We seek, among 14 sheets that contain indium, a crystal with an in-plane Young's modulus of 48.8 N/m to within 0.5 N/m. Each candidate is calculated in turn with PBEsol, using the unnamed plane-wave code.

The table below gives the mean nearest-neighbour distance of every candidate, taken from earlier calculations.

| candidate | mean nearest-neighbour distance (Å) |
|---|---|
| GaInTe2 | 2.68 |
| InSe | 2.64 |
| Ga2In2Te5Se | 2.65 |
| In2Bi2Te5Se | 2.92 |
| Ga3In3Te3Se2S | 2.58 |
| In2SeS | 2.55 |
| InS | 2.52 |
| Ga2In2TeSe3 | 2.57 |
| InTe | 2.80 |
| Ga3In3Te2SeS3 | 2.52 |
| Ga2In2Te3Se | 2.65 |
| In6TeSe3S2 | 2.61 |
| Ga4In2Te2Se3S | 2.47 |
| In6Te2Se3S | 2.64 |

Earlier results for sheets that contain indium show that those with a larger mean nearest-neighbour distance mostly have a lower in-plane Young's modulus. This guides the choice among the candidates.

The first candidate is InS, whose in-plane Young's modulus comes out as 56.6 N/m. Being too high, this points towards a larger mean nearest-neighbour distance. The candidate GaInTe2, with a mean nearest-neighbour distance of 2.68 Å, gives 49.0 N/m. That agrees with 48.8 N/m within the tolerance, so this crystal is the one we were looking for.